We want to find the biaxial strain in the (0001) plane at which BaHgO2 (R-3m) has a density of 6.66 g/cm³, allowing a tolerance of 0.01 g/cm³. The calculations use PET-MAD-S 1.6+D3(BJ) in UPET. The available settings for this search are -1.5, -1, -0.5 and 0 %, so the answer has to be taken from these alone.

The initial setting is 0 %, and it gives 6.53 g/cm³. With the value too low, the choice of the next setting follows from the fact that stretching a crystal usually lowers its density. Accordingly, −1 % is tried next, and it yields 6.61 g/cm³. A straight line through the last two runs reaches the target at about −1.62 %. The nearest available setting is −1.5 %, which gives 6.66 g/cm³. This is within the tolerance, and the search ends with three runs in total.